Finding the biaxial strain in the (001) plane at which WSi2 (I4/mmm) reaches a target volume per atom

At what biaxial strain in the (001) plane is the volume per atom of WSi2 (I4/mmm) 13.19 Å³, to within 0.03 Å³? We find out with PBE calculations in SIESTA. Runs are possible only at -2.4, -1.6, -0.8 and 0 %.

Starting at 0 %, the calculation returns 13.73 Å³.

The current result is too high. It is known that stretching a crystal usually gives it more volume. This points to −1.6 %, which gives 13.37 Å³.

The last two runs, joined by a straight line, point to about −2.40 %. The next run, at −2.4 %, the nearest available setting, gives 13.19 Å³.

This lies within the tolerance, so the search ends after three runs.